Calculations with Stillinger-Weber in LAMMPS are used to determine the biaxial strain in the (11-20) plane at which Cd6Te2SeS3 (P3m1) reaches a density of 5.37 g/cm³, allowing a deviation of 0.01 g/cm³. Calculations are available only at 0, +1, +2 and +3 %, so the answer can be given only in terms of these settings.

Starting at +2 %, the first run returns 5.30 g/cm³.

It is established that stretching a crystal usually lowers its density. As the value found up to this point is too low, the search continued at 0 %, where the calculation gave 5.44 g/cm³.

From a straight line through the last two results, the target should be reached at about +1.0 %, and the run at the nearest available setting, +1 %, yields 5.37 g/cm³.

With this value inside the tolerance, the search is complete, having taken three runs in total.